**Searching crystals that contain silicon for a wanted effective electron mass**

Which of these 10 crystals that contain silicon has an effective electron mass of 0.408 mₑ, within 0.010 mₑ? We calculate the effective electron mass for one candidate at a time, using PBEsol in GPAW. Before these calculations, the crystal structures had been relaxed with a different method, PBE. From earlier calculations we already know the band gap of each candidate. Here they are:

```
candidate,structure,band gap (eV)
Si2N2O,Cmc2_1,4.849
HfSi2SnO8,Cm,2.573
YAlSi2O7,C2,4.712
Cu2HgSiS4,I-4,0.530
ZnSiN2,Pna2_1,3.156
HfIn2SiO7,Cm,2.554
SnSiO4,P6_3,2.908
SiPbC2,P-4m2,0.914
ZrSiO4,F-43m,4.999
Si3GeO8,P2/m,3.485
```

Here is a helpful pattern from earlier results: among crystals that contain silicon, the band gap and the effective electron mass mostly rise together. So we let the band gap guide our choice.

We start with ZrSiO4. Its effective electron mass comes out as 0.672 mₑ. Too high. So we look for a smaller band gap and choose HfIn2SiO7, at 2.554 eV. Its result is 0.409 mₑ. That is the crystal we wanted. The search ends here.